At what pressure does the band gap of ScGaCu2O4 (P-3m1) equal 3.74 eV to within 0.02 eV? This is determined by r2SCAN0 calculations in the unnamed code. The atomic positions and cell shapes come from an earlier relaxation with PBEsol. The set of permitted settings is restricted to 0, 3, 6 and 12 GPa.

The first run, at 0 GPa, gives 3.52 eV. An extreme setting was used first and gave a value below the target. The search is thus confined to the settings on the opposite side, of which 6 GPa is taken next. It yields 3.74 eV. The deviation from 3.74 eV is within the tolerance. The search is complete after two runs.